Which of 10 crystals of space group Pm has an electronic permittivity of 5.30, within 0.06? The electronic permittivity is calculated for one candidate at a time, with PBE in the unnamed plane-wave code. The band gap of each candidate is known from earlier calculations and is listed in the following table.

| candidate | band gap (eV) |
|---|---|
| Zr2AsP3S12 | 1.276 |
| Mg2ZnCdTe4 | 1.395 |
| ZrSi2N4 | 2.137 |
| ScGa2InN4 | 1.452 |
| Mg2ZnCdSe4 | 1.494 |
| Si4GePbN8 | 1.429 |
| Mg2ZnCdS4 | 2.194 |
| ScAlGa2N4 | 2.611 |
| Al3InN4 | 2.010 |
| Al2GaBN4 | 3.182 |

For crystals of space group Pm, earlier results indicate that a larger band gap mostly goes with a lower electronic permittivity, and the choice of candidates is guided by this.

1. Starting with Zr2AsP3S12, the electronic permittivity is found to be 6.35.
2. Too high. We move to a larger band gap and take Mg2ZnCdS4, whose band gap is 2.194 eV. The result is 4.91.
3. According to a straight line through the last two points, the target lies at a band gap of about 1.945 eV. The remaining candidate closest to this is Al3InN4 (2.010 eV), giving 5.29.

With this value the target of 5.30 is met within the tolerance, and this crystal is taken as the one sought.